I searched for the share of Ga replaced by Al that gives GaN (wurtzite) a lattice parameter c of 5.21 Å, accepting a deviation of 0.01 Å. All runs used PBE with VASP 6.6.1. It should be said that the calculations are restricted to 0, 16.7, 50, 83.3 and 100 %.

At 83.3 %, the calculation gives 5.06 Å. Because the result is too low and the trend is not yet known, I ran a second calculation at 100 %. The result was 5.02 Å. Drawing a straight line through the two most recent points puts the target near 21 %, so the next run is at 16.7 %, the closest setting available, and it yields 5.21 Å. This lies within the tolerance, so the search ends here.